### The lattice parameter a of AlAs (zinc blende) as a function of share of As replaced by P

We look for the share of As replaced by P at which the lattice parameter a of AlAs (zinc blende) reaches 5.495 Å, within 0.010 Å, using LDA in GPAW. The available settings are 0, 16.7, 66.7, 83.3 and 100 %, and runs are limited to these.

The first run, at 100 %, gives 5.437 Å. Since the opening run used a limiting setting and its value was too low, only one side is left to try. Running 83.3 % next gives 5.469 Å.

The linear estimate from the last two runs is about 70 %. At 66.7 %, the nearest setting available, the result is 5.502 Å. Since this falls within the tolerance, no further run is needed.

Below is every run from this study, in chronological order.

| share replaced (%) | a (Å) |
|---|---|
| 100 | 5.437 |
| 83.3 | 5.469 |
| 66.7 | 5.502 |